Our task is to find, among 13 crystals that contain antimony, a crystal whose maximum zone-centre phonon frequency without LO shift is 191.6 cm⁻¹, within 9.0 cm⁻¹. We use PET-OMat-S+D3(BJ) in UPET and calculate one candidate after another. The table below lists the mean nearest-neighbour distance for each candidate, taken from earlier calculations.

| candidate | mean nearest-neighbour distance (Å) |
|---|---|
| BiSbSe2 (P3m1) | 2.89 |
| Al2Ga5InSb8 (Cm) | 2.67 |
| Ga3SbAs2 (I-4m2) | 2.51 |
| AlGa2SbAs2 (I-4m2) | 2.50 |
| B6SbN7 (Fmm2) | 1.48 |
| Al4SbAs3 (P-43m) | 2.49 |
| Hf2InPt2Sb (I-42d) | 2.72 |
| In5SbP4 (R3m) | 2.57 |
| Al6SbAs3P2 (Cm) | 2.42 |
| Au3SbS3 (R3c) | 2.36 |
| Al3Ga2InSb6 (Pm) | 2.67 |
| Ga2Sb2Te3S3 (Cm) | 2.48 |
| Sb2S3 (Pnma) | 2.55 |

To choose well, we use what earlier results show for crystals that contain antimony, namely that a larger mean nearest-neighbour distance mostly comes with a lower maximum zone-centre phonon frequency without LO shift. We start with Sb2S3. Its maximum zone-centre phonon frequency without LO shift comes out as 324.2 cm⁻¹. The value is above the target. We move to a larger mean nearest-neighbour distance and pick Al2Ga5InSb8, with 2.67 Å, which gives 317.7 cm⁻¹. Too high. So we look for a larger mean nearest-neighbour distance and choose Hf2InPt2Sb, at 2.72 Å. Its result is 196.1 cm⁻¹. This crystal matches the target of 191.6 cm⁻¹, so we are done after three runs.